A target minimum direct gap among crystals of two elements

Which of 11 crystals of two elements has a minimum direct gap of 5.54 eV, within 0.20 eV? Candidates are calculated one at a time, using PBE+D3(BJ) in VASP. Before these calculations, each structure was relaxed with PBEsol.

For every candidate, the mean atomic mass is already known:

| candidate | structure | mean atomic mass (u) |
|---|---|---|
| SiO2 | P4_32_12 | 20.03 |
| BeO | P4_2/mnm | 12.51 |
| SbO2 | C2/c | 51.25 |
| ZnTe | zinc blende | 96.49 |
| GeO2 | P3_221 | 34.88 |
| SiO2 | C2 | 20.03 |
| Cu2O | Pn-3m | 47.70 |
| ZnO | rock salt | 40.69 |
| SnO2 | rutile | 50.24 |
| GeO2 | P6_222 | 34.88 |
| KCl | rock salt | 37.27 |

The choice is guided by earlier results for crystals of two elements. There, a higher mean atomic mass usually means a smaller minimum direct gap.

1. The first candidate is ZnO. Its minimum direct gap comes out at 2.32 eV.
2. That is too low. The next candidate has a lower mean atomic mass: BeO, at 12.51 u. It gives 7.30 eV.
3. The value lies above the target. A candidate with a higher mean atomic mass is needed. GeO2 (P3_221), at 34.88 u, gives 3.27 eV.
4. This undershoots. The search turns to SiO2 (P4_32_12), whose mean atomic mass is lower at 20.03 u. The result is 5.62 eV.

This is the crystal sought. The search ends.